**Selecting from crystals of space group R-3m that contain selenium by lattice parameter a**

Calculations with optB88-vdW in CP2K 2026.2 are used to find which of 12 crystals of space group R-3m that contain selenium has a lattice parameter a of 4.05 Å to within 0.02 Å, treating one candidate at a time. The following table lists the candidates with their previously known mean atomic mass.

\begin{tabular}{lr}
\hline
candidate & mean atomic mass (u) \\
\hline
YTlSe2 & 112.8 \\
Sc4Te5Se & 89.7 \\
LiYSe2 & 63.4 \\
Y2TeSe & 96.1 \\
Bi2Te2Se & 150.4 \\
Pb2TeSe & 155.2 \\
Sb4Te5Se & 120.4 \\
Sc2TeSe & 74.1 \\
Pb2SeS & 131.4 \\
LaTlSe2 & 125.3 \\
NaInSe2 & 73.9 \\
Sn2TeSe & 111.0 \\
\hline
\end{tabular}

In earlier results for crystals of space group R-3m that contain selenium, the lattice parameters a and mean atomic masses mostly rise together: a higher mean atomic mass goes with a larger lattice parameter a. The search draws on this.

Beginning with LaTlSe2, the calculation yields a lattice parameter a of 4.42 Å.

The result lies above the target. Moving to a lower mean atomic mass, the next candidate is LiYSe2 (63.4 u), which gives 4.06 Å.

The result matches the target of 4.05 Å within the tolerance, so this crystal is the one sought, found after two runs.